For TaC (rock salt), the strain along [111] under uniaxial stress giving a mean nearest-neighbour distance of 2.227 Å within 0.001 Å is located with PET-MAD-S 1.6 calculations in UPET 0.3.1. The settings available for runs are limited to -1.5, 0, +1.5 and +3 %.

Starting at 0 %, the result is 2.230 Å. It is known that stretching a crystal usually moves its atoms apart. With the current value too high, -1.5 % was therefore chosen next, and 2.227 Å was obtained. The target of 2.227 Å is thus met within the tolerance, and the search is concluded after two runs.